Question: at which biaxial strain in the (100) plane does the volume per atom of Fe3Co2Ni (P4/mmm) reach 11.678 Å³, within 0.007 Å³? I answer it with MACE-MPA-0 calculations in MACE. The settings available to me are -1, -0.5, 0, +0.5 and +1 %, and no others.

Starting point: 0 %, giving 11.709 Å³. The value so far is too high. Since stretching a crystal usually gives it more volume, I moved to -0.5 %, which gives 11.673 Å³.

The result matches the target of 11.678 Å³ closely enough, so I end the search. For exactly 11.678 Å³, interpolation between the runs gives a setting of about -0.431 %.